Which of 17 films with (110) faces has an ionisation energy of 4.598 eV, within 0.100 eV? We calculate the ionisation energy candidate by candidate with RPBE in GPAW 26.7.0. We first relax all structures with PBE and then run the calculations on them. The table below lists the band gap of each candidate from earlier calculations.

\begin{tabular}{lrrr}
\hline
candidate & crystal structure & film & band gap (eV) \\
\hline
ZrTiO4(110) & Pmc2\_1 & 7.2 Å & 3.31 \\
MgO(110) & – & 10 Å, Mg at the surface & 2.11 \\
BeS(110) & zinc blende & 15.5 Å & 4.36 \\
SiC(110) & zinc blende & 9.3 Å, H-capped & 2.10 \\
SnPbTe2(110) & P4/mmm & 19.4 Å & 0.68 \\
HgSe(110) & zinc blende & 4.4 Å & 1.34 \\
Mg5Zn2O7(110) & – & 10 Å, Zn at the surface & 1.20 \\
ZrSnSe4(110) & Imma & 5.4 Å & 0.68 \\
BN(110) & zinc blende & 9.0 Å & 2.35 \\
SiGeO4(110) & C222\_1 & 15.2 Å & 4.24 \\
SiCO4(110) & C222\_1 & 4.5 Å & 6.70 \\
AlAs(110) & zinc blende & 10.1 Å & 0.86 \\
CsKF2(110) & P4/mmm & 8.8 Å & 4.22 \\
NaAgO(110) & half-Heusler & 4.0 Å & 0.74 \\
SiSn(110) & zinc blende & 8.6 Å, H-capped & 1.32 \\
ZnS(110) & zinc blende & 3.8 Å & 3.15 \\
Ga2AsP(110) & Pmc2\_1 & 6.9 Å & 1.48 \\
\hline
\end{tabular}

For films with (110) faces, earlier results link a larger band gap with a higher ionisation energy in most cases. The next choice relies on this.

1. We begin with AlAs(110) and find 5.124 eV.
2. Too high. Next comes SnPbTe2(110), with a smaller band gap of 0.68 eV. We obtain 4.173 eV.
3. This is too low, so we take a crystal with a larger band gap next: NaAgO(110), whose band gap is 0.74 eV. It gives 4.586 eV.

That is within the tolerance, so the search has found its crystal.